### Crystals that contain indium screened for volume per atom

Which of 9 crystals that contain indium has a volume per atom of 14.4 Å³ within 0.6 Å³? Candidates are calculated one after the other with LDA in SIESTA. For all candidates the mean atomic mass is available in advance:

```
candidate   structure  mean atomic mass (u)
GaInBiAs          R3m                 117.1
InAs        rock salt                  94.9
GaIn3TeSe3         Cm                  97.3
InNi6Sn         P-6m2                  73.2
YScInN3          Imm2                  48.5
InBi        CsCl type                 161.9
In2BSbAs2        Imm2                  85.3
AlIn4N5           R3m                  55.6
In4As3P           R3m                  89.4
```

The selection uses a trend from earlier results for crystals that contain indium: where the mean atomic mass is higher, the volume per atom is mostly larger. The first candidate is YScInN3. Its volume per atom comes out as 12.5 Å³. Below target. Next is AlIn4N5, with a higher mean atomic mass (55.6 u). Result: 14.3 Å³. This crystal is the one sought, and the search ends.